At which biaxial strain in the (110) plane does the density of PdSe2 (Pa-3) reach 7.193 g/cm³, within 0.008 g/cm³? Calculations with r2SCAN in VASP answer this. Runs are available only at -1.5, -0.75, 0, +0.75 and +1.5 %.

At 0 %, the first result is 7.236 g/cm³. It is known that stretching a crystal usually lowers its density. The value so far being too high, +0.75 % was chosen next and gave 7.196 g/cm³. With 7.196 g/cm³ at +0.75 %, the target of 7.193 g/cm³ is met after two runs.